This search sought the pressure giving WMoTe4 (Cm) a band gap of 0.718 eV, within 0.010 eV. All runs used LDA with SIESTA 5.4.2. Runs were possible only at 0, 1, 2, 3 and 4 GPa.

Run 1 was made at 1 GPa and gave 0.652 eV.
Since the result was too low and the direction was not yet known, a run at 0 GPa was added. It returned 0.721 eV.
This was within the tolerance, and the search for 0.718 eV ended after two runs.
The runs, interpolated, gave about 0.04 GPa as the setting for exactly 0.718 eV.